Among 10 crystals of three elements, one is sought whose minimum direct gap lies within 0.05 eV of 0.45 eV. Candidates are calculated one after the other, using LAK in VASP. The geometries used here come from an earlier relaxation with rVV10. The mean atomic mass of each candidate is already known and listed below.

```
candidate,mean atomic mass (u)
CdSnO2 (Cmc2_1),66
W3MoSe8 (P-6m2),107
Pb2SO (P-4m2),116
BaSnO2 (Cmc2_1),72
SnSb2Te4 (R-3m),125
Pb2SeO (P-4m2),127
GeSnO2 (Cmc2_1),56
Ge2SeS (Pmc2_1),64
Ge2SeS (P2_1/m),64
SrSnO2 (Cmc2_1),60
```

The choice is guided by earlier results for crystals of three elements. In these, a higher mean atomic mass mostly comes with a smaller minimum direct gap. Starting with W3MoSe8 gives 1.25 eV. This is too high. A crystal with a higher mean atomic mass is next: Pb2SeO, with 127 u. It gives 0.45 eV. That is close enough to 0.45 eV. This crystal is the one looked for.